The task is to find the share of Co replaced by Ni at which ZrHfCo4Si4 (Cmmm) has a shear modulus of 89.5 GPa, within 1.0 GPa. Each trial is a MACE-MPA-0 calculation in MACE 0.3.16. We are restricted to the settings 0, 25, 50, 75 and 100 %, since runs are possible at these and at no others.

The opening run is made at 25 %, and it returns 95.3 GPa. We are above the target, but with only one point we cannot say which way to move. A run at 50 % gives 90.0 GPa. We are within the tolerance, so the search is complete.